# Adjustment of pressure to reach a target lattice parameter a in YS (rock salt)

The search concerns YS (rock salt) and asks which pressure brings its lattice parameter a to 5.4350 Å, within 0.0020 Å. The answer is obtained from PBEsol calculations in GPAW. Calculations are available only at 0, 0.5, 1 and 2 GPa.

A first calculation at 0 GPa yields 5.4521 Å.

Pressure usually shortens the lattice parameters, as is known. As the value so far is too high, the search continues with 0.5 GPa, which produces 5.4435 Å.

A linear estimate from the last two runs places the target at about 0.99 GPa. The run is made at 1 GPa, the nearest available setting, and gives 5.4351 Å.

This satisfies the tolerance. The search therefore ends, having required three runs in total.

The table below summarises every run described above, in the sequence in which it was performed.

| pressure (GPa) | a (Å) |
|---|---|
| 0 | 5.4521 |
| 0.5 | 5.4435 |
| 1 | 5.4351 |